Screening crystals of space group Fm-3m by band gap

The question now is which of 10 crystals of space group Fm-3m has a band gap of 2.374 eV, to within 0.100 eV. I calculate the band gap with PBEsol in the unnamed code, one candidate at a time. The table below lists the volume per atom of every candidate, taken from earlier calculations.

```
candidate   volume per atom (Å³)
Ba2ZrSnO6                   14.3
Ba2TiSnO6                   13.2
Ba2ZrTiSe6                  26.4
K2TaNbO6                    12.7
Ba2ZrTiS6                   23.0
Li3As                       14.0
Ba2HfTiO6                   13.4
VW3                         15.0
W3Mo                        15.6
Ba2ZrTiO6                   13.5
```

Earlier results for crystals of space group Fm-3m show that those with a larger volume per atom mostly have a smaller band gap. I use this to guide my choice. Starting with Ba2HfTiO6, I get 2.487 eV. Too high, then. I move to Li3As, whose volume per atom is larger at 14.0 Å³, and get 1.161 eV. That is too low, so I turn to a crystal with a smaller volume per atom: Ba2ZrTiO6, at 13.5 Å³. It gives 2.387 eV. That meets the target 2.374 eV within the tolerance, so the search ends with this crystal.